## Setting the mean nearest-neighbour distance of AlGaIn2N4 (Cm) through the strain along [100] under uniaxial stress

This workflow searches for the strain along [100] under uniaxial stress that brings the mean nearest-neighbour distance of AlGaIn2N4 (Cm) to 1.9791 Å (tolerance 0.0008 Å). Each run is a PET-OMat-S calculation in UPET. The permitted settings are fixed at -0.75, 0, +0.75 and +1.5 %, and no other values can be requested.

The search begins with a run at 0 %. The result is 1.9808 Å. Because stretching a crystal usually moves its atoms apart and the current value is too high, the workflow selects −0.75 % as the next setting. It returns 1.9770 Å. The workflow reports no suitable setting. The target, 1.9791 Å, falls between the results of the adjacent settings −0.75 % and 0 %, and neither is within the tolerance. 0 % is the closer, giving 1.9808 Å. A linear estimate puts the crossing at about −0.34 %.